We have 13 crystals that contain carbon and want one with a minimum direct gap of 2.390 eV, give or take 0.100 eV. The minimum direct gap is obtained from GLLB-SC calculations in GPAW, for one candidate after another. Structural relaxation was carried out earlier with PBE and not repeated for these calculations. The mean atomic mass is already known for every candidate and is listed below.

| candidate | mean atomic mass (u) |
|---|---|
| Al4C3 (R-3m) | 21 |
| HfSiC2 (R3m) | 58 |
| SiSnC2 (P-4m2) | 43 |
| Rb4Si2GeCS2 (Cm) | 55 |
| HfC (P6_3mc) | 95 |
| KCdCO3F (P-6m2) | 33 |
| SnC (wurtzite) | 65 |
| Si2PbC3 (Imm2) | 50 |
| Ga2CS (R3m) | 46 |
| Ti2CO6 (C222) | 23 |
| ZrSi7C8 (P3m1) | 24 |
| Si5GeC6 (P3m1) | 24 |
| TiSi5C6 (P3m1) | 22 |

Earlier results for crystals that contain carbon show that those with a higher mean atomic mass mostly have a smaller minimum direct gap. This guides the choice of the next candidate. For the first candidate, Si5GeC6, the calculation gives 4.316 eV. That is too high, so next we take a crystal with a higher mean atomic mass: Rb4Si2GeCS2, whose mean atomic mass is 55 u. It gives 2.651 eV. A linear estimate based on the last two results suggests a mean atomic mass of about 60 u. We therefore calculate HfSiC2, whose mean atomic mass of 58 u is the nearest remaining, and find 2.458 eV. This is the crystal we were looking for, and the search ends here.